Among 16 crystals that contain titanium, we seek one with a mean nearest-neighbour distance of 2.07 Å within 0.03 Å. The mean nearest-neighbour distance is calculated for one candidate at a time with r2SCAN in the unnamed plane-wave code.

The candidates and their known mean atomic mass are listed as follows.

```
candidate,structure,mean atomic mass (u)
HfTiNb2Si8,Cm,53
BaTiO3,P6_3/mmc,47
TiZnCu2S4,I-42m,46
Sr2TiBiO6,P4/mmm,53
TiCo2Mo,Cmmm,65
ZrHfTi3MoN6,Cm,49
SrTi2SnO6,Amm2,40
Ti2AlPt2P,R3m,91
Ti4CN2,I-4m2,33
Ti5NbC3,P31m,41
TiNb3C2N2,P-6m2,47
Y2TiSiO7,Cm,33
Ti3Al8W,Amm2,45
TiNb5Ru7W,Amm2,100
TiNi6Si4,P-6m2,47
TiTa4Al18W,Cmmm,60
```

Earlier results for crystals that contain titanium show that those with a higher mean atomic mass mostly also have a larger mean nearest-neighbour distance. This tendency guides the choice of candidates.

We begin with Ti3Al8W, for which the mean nearest-neighbour distance comes out as 2.69 Å. With the result too high, Ti4CN2 is selected for its lower mean atomic mass (33 u). Its calculated value is 2.07 Å. Accordingly, this is the crystal in question, and the search ends here.